# The hunt for a set volume per atom among crystals that contain thulium

There are 17 crystals that contain thulium to choose from, and the target is a volume per atom of 18.94 Å³, within 0.40 Å³. Each candidate gets its own PBE calculation in VASP.

Each candidate comes with a known mean atomic mass, shown in the following table.

| candidate | structure | mean atomic mass (u) |
|---|---|---|
| TmMn3Cd2 | P6/mmm | 93.1 |
| TmCr5In | P6_3/mmc | 77.7 |
| Tm2Ni12P7 | P-6 | 60.0 |
| Tm7InCo4Ge12 | P4/m | 100.2 |
| TmFe4P2 | P4_2/mnm | 64.9 |
| Tm5Mn2In4 | Pbam | 128.5 |
| Tm3ZnNi2 | Fd-3m | 114.9 |
| TmFe6Sn6 | P6/mmm | 93.6 |
| TbTmNiSb2 | P6_3mc | 126.0 |
| La2TmMn9Ga6 | P6/mmm | 75.5 |
| TmAl2Ni3 | P6/mmm | 66.5 |
| TmVSi2 | I4_1/amd | 69.0 |
| Tm3Fe4Si4 | Immm | 76.6 |
| Tm2Mn9Co3As7 | Pm | 73.0 |
| Tm2Al3Co14 | R-3m | 65.5 |
| Tm2Co10Os3 | P4/mbm | 99.9 |
| Tm3Ni3Pb4 | I-43d | 151.2 |

Previous results offer a hint for crystals that contain thulium: where the mean atomic mass is higher, the volume per atom is mostly larger too.

1. A calculation for TmCr5In opens the search and yields 15.62 Å³.
2. To bring the value up, a crystal with a higher mean atomic mass is chosen: Tm7InCo4Ge12, at 100.2 u. It gives 18.44 Å³.
3. Below the target, then. Next in line is Tm3ZnNi2, chosen for its higher mean atomic mass of 114.9 u, and it gives 19.19 Å³.

This crystal fits, and the search ends here.